### Identifying a crystal with a given density of states near the Fermi level among films that contain titanium

Which of 10 films that contain titanium has a density of states near the Fermi level of 1.9 states/eV per atom, within 0.1 states/eV per atom? The density of states near the Fermi level is calculated for one candidate at a time with r2SCAN in VASP 6.6.1.

For each candidate, the mean nearest-neighbour distance from earlier calculations is given in the table below.

```
candidate,crystal structure,film,mean nearest-neighbour distance (Å)
HfTiCrN3(010),Imm2,4.3 Å,2.0870
ZrTiCN(110),P4/mmm,4.5 Å,2.1256
TiTaSi4(110),F222,8.3 Å,2.5081
Ti3Al2Ga(100),C2/m,16.9 Å,2.7729
ZrTi4N5(001),Immm,15.2 Å,2.0757
TiNbC2(11-20),R-3m,4.6 Å,2.1461
ZrTiSi4(001),C2/m,21.7 Å,2.5041
TiRu(110),CsCl type,17.2 Å,2.6154
HfTi3(0001),P6_3/mmc,7.0 Å,2.8401
TiAl(101),P4/mmm,9.2 Å,2.7733
```

Earlier results for films that contain titanium show that those with a larger mean nearest-neighbour distance mostly have a higher density of states near the Fermi level. This tendency guides the choice among the candidates. We start with TiRu(110), which gives 0.4 states/eV per atom. The value falls short of the target, so we turn to a larger mean nearest-neighbour distance and calculate HfTi3(0001) (2.8401 Å), which yields 1.9 states/eV per atom. With this result, the crystal sought has been found, after two runs in total.